Calculations (PET-OMat-S, UPET) are used to find at which strain along [0001] under uniaxial stress the transverse strain of La2SeO2 (P-3m1) equals -0.595 %, to within 0.060 %. No settings other than -2, -1, +1 and +2 % can be run.

The search begins at -1 %, which gives 0.286 %.

The value so far is too high. Since a crystal that is stretched in one direction usually shrinks across it, the next setting was taken on the side this indicates: +2 %, which gave -0.589 %. This is within the tolerance, and the search ends.